Here we search for one setting. What strain along [1-100] under uniaxial stress brings the minimum direct gap of MoTe2 (P6_3/mmc) to 1.321 eV? We accept any result within 0.004 eV. The runs use GPAW with HSE06@PBE. Before these calculations, each structure was relaxed with rVV10. Runs are possible at 0, +1.2, +2.4 and +3.6 %, and at no other setting.

The first run is at 0 %. It gives 1.382 eV. The first run sat at the edge of the available settings. Its result was too high, so every remaining candidate lies on one side. We try +2.4 % and get 1.322 eV. This is within the tolerance, and the search ends. In total we made two runs.